Our task is to find, among 8 crystals that contain bromine, a crystal whose shear modulus equals 15 GPa within 1 GPa. Calculations with PBEsol in VASP are carried out for one candidate at a time. The table below lists the mean nearest-neighbour distance of the candidates, as obtained in earlier calculations.

```
candidate,structure,mean nearest-neighbour distance (Å)
Na4BrCl3,Pm-3m,2.84
Rb4BrCl3,Pm-3m,3.31
K4BrCl3,Pm-3m,3.17
CsRb3I2Br2,I4mm,3.65
NaLi3Br4,Pm-3m,2.78
CsPbBr3,cubic perovskite,3.18
Li4H8Br3ClO4,Pm,1.45
RbTlBr4,P2_1/c,2.83
```

Among crystals that contain bromine, a larger mean nearest-neighbour distance has mostly gone together with a lower shear modulus in earlier results. We use this tendency to choose among the candidates.

The search starts at RbTlBr4, whose calculated shear modulus is 5 GPa. The value lies below the target, which points to a crystal with a smaller mean nearest-neighbour distance. For Li4H8Br3ClO4, with 1.45 Å, the result is 16 GPa. The result matches the target of 15 GPa within the tolerance, so this is the crystal we were looking for.